The lattice parameter b of H10C14SNO (P2_1/c) depends on the pressure. Using rVV10 in VASP, we search for the setting that brings it to 11.057 Å, within 0.010 Å. Each run must use one of the following settings: 0, 1, 1.5 and 2 GPa.

At 0 GPa, the calculation yields 11.331 Å. Because the current value is too high and pressure usually shortens the lattice parameters, the setting is moved accordingly. The run at 1 GPa gives 11.160 Å.

The last two runs suggest, by a linear estimate, a setting of about 1.60 GPa. The closest one available is 1.5 GPa, and it yields 11.106 Å. A straight line through the last two runs reaches the target at about 1.95 GPa. The nearest available setting is 2 GPa, which gives 11.063 Å. The result falls within the tolerance, and the search stops after four runs.